MoSiC2 (P-4m2): density controlled by pressure

At which pressure does MoSiC2 (P-4m2) attain a density of 5.35 g/cm³, to within 0.01 g/cm³? This was determined from AM05 calculations performed with Quantum ESPRESSO. Calculations are available only at the following settings: 0, 2.5, 5 and 7.5 GPa.

We began at 7.5 GPa, which yields 5.48 g/cm³. Because pressure raises the density, a value that is too high indicates on which side the target lies. The next run was therefore made at 5 GPa and yielded 5.42 g/cm³. Drawing a straight line through the two most recent runs gives an estimate of about 2.1 GPa. The nearest setting available is 2.5 GPa, which yields 5.36 g/cm³. The tolerance is thus satisfied, and the search terminates after three runs.